# Search for the pressure that yields a target density in SrS (rock salt)

For SrS (rock salt), the pressure yielding a density of 3.668 g/cm³ to within 0.010 g/cm³ is sought. PET-OMat-S calculations with UPET are used for this purpose. The accessible settings were limited to 0, 1.5, 3 and 4.5 GPa, and no intermediate values were considered.

At 3 GPa, a value of 3.769 g/cm³ is obtained. The current value was too high. Given that pressure raises the density, a run at 0 GPa was carried out, and 3.567 g/cm³ was found. A linear estimate from the last two runs places the target near 1.5 GPa, so the closest available setting, 1.5 GPa, is used next and yields 3.671 g/cm³. The tolerance is therefore satisfied, and the search was completed after three runs.